# Setting the mean nearest-neighbour distance of CaO2 (C2/c) by means of thickness of a film with (010) faces

This section looks for the thickness of a film with (010) faces that gives CaO2 (C2/c) a mean nearest-neighbour distance of 1.7263 Å, within 0.0010 Å. All runs use PBEsol in the unnamed code. Calculations are available only at 3.5, 5.3, 7.1 and 8.9 Å.

A first calculation at 7.1 Å yields 1.7406 Å. The result is too high. A single run cannot show the direction. The next run is at 3.5 Å, and it gives 1.7257 Å. This is within the tolerance. The search ends here.